Finding a target band gap among crystals of space group Cm

The task is to find which of 12 crystals of space group Cm has a band gap of 1.70 eV, within 0.20 eV. We calculate the band gap one candidate at a time with HSEsol in the unnamed plane-wave code. A prior PBEsol relaxation fixes the structures used here. Each candidate's mean atomic mass is already known and appears below.

| candidate | mean atomic mass (u) |
|---|---|
| ZrHf2Pb3O9 | 80.9 |
| Sc2SiGeO7 | 27.5 |
| MgCoHg2O4 | 68.6 |
| Al3In2As2P3 | 55.3 |
| VGaC2 | 36.2 |
| Y3ScGa2N6 | 44.6 |
| AlGa3SbAs2P | 67.3 |
| AlGa2BN4 | 29.2 |
| ZrNb2Pb3O9 | 69.5 |
| Sc2GaIn2N5 | 45.9 |
| Cd2SeS | 84.0 |
| ScGa2BN4 | 31.4 |

Within crystals of space group Cm, a higher mean atomic mass mostly means a smaller band gap, as earlier results show. This trend steers the selection.

First, ZrHf2Pb3O9 yields 4.04 eV. The result exceeds the target. We move to a higher mean atomic mass and take Cd2SeS (84.0 u), which yields 1.77 eV. This crystal meets the target of 1.70 eV, so the search ends after two runs.